At which biaxial strain in its plane does the electron affinity of CdF2 (single layer) reach 4.919 eV, within 0.006 eV? I answer this with PW91 calculations in SIESTA 5.4.2. For this exercise, runs are possible at 0, +1, +2 and +3 % only.

At 0 %, the first result is 5.003 eV. My first run already used a setting at one end of the range, and its value came out too high. That leaves only settings on one side, so I try +2 % next. It gives 4.916 eV. That is within the tolerance, which ends the search.